We look for the thickness of a film with (11-20) faces that brings the surface energy of ScGaN2 (P3m1) to 1.460 J/m², within 0.002 J/m², calculating each setting with PBEsol in Quantum ESPRESSO 7.5. Only the settings 5, 6.7, 8.4 and 10.1 Å are available, so the search is limited to these values.

First setting: 5 Å. Result: 1.573 J/m². The value from the first run, made at the extreme setting, is too high. With only one direction left, we take 6.7 Å next. The result is 1.461 J/m². This meets the target of 1.460 J/m² within the tolerance. The search is complete.